This section seeks the biaxial strain in the (100) plane that brings the mean nearest-neighbour distance of Ag2SO4 (Fddd) to 1.708 Å within 0.001 Å, using a series of PBEsol calculations in VASP. The set of settings at which calculations were possible is limited to -3, -2, -1 and 0 %.

The first calculation, at -3 %, gives 1.702 Å.

At this stage the result is too low. It is known that stretching a crystal usually moves its atoms apart, and the search therefore moves to -2 %. This setting gives 1.708 Å.

With this result inside the tolerance, the search is complete after two runs.